Density among crystals of three elements

This entry seeks, among 11 crystals of three elements, one with a density of 8.5 g/cm³, within 0.2 g/cm³. The density is calculated for one candidate at a time with PBEsol in VASP. For every candidate the mean atomic mass is already available:

| candidate | structure | mean atomic mass (u) |
|---|---|---|
| Al3Ga5N8 | Cm | 34 |
| HfSi2N4 | P2/m | 42 |
| WSeS | P-3m1 | 98 |
| YAl3N4 | Cmc2_1 | 28 |
| Tl2PtS3 | Cm | 117 |
| CaTlH3 | cubic perovskite | 49 |
| BaTiO3 | P4/mmm | 47 |
| Ga2SbP3 | P-3m1 | 59 |
| ZrSiS | P4/nmm | 50 |
| YRu2Si2 | I4/mmm | 69 |
| MgAl2Ge2 | P-3m1 | 45 |

Within crystals of three elements, earlier results link a higher mean atomic mass to a higher density in most cases, which guides the choice of candidates.

Starting with HfSi2N4 gives 7.1 g/cm³.

Since the result falls short of the target, Ga2SbP3 follows, its mean atomic mass being higher at 59 u. The result is 5.4 g/cm³.

The rule of thumb fails for Ga2SbP3, whose result moved away from the target. The search continues with this in mind, as mean atomic mass is not all that matters. With the result too low, Tl2PtS3 is chosen for its higher mean atomic mass of 117 u. It returns 8.8 g/cm³.

Too high a value calls for a lower mean atomic mass. The candidate WSeS, with 98 u, is calculated next and gives 8.4 g/cm³.

With this result, the crystal sought has been found, and the search stops after four runs.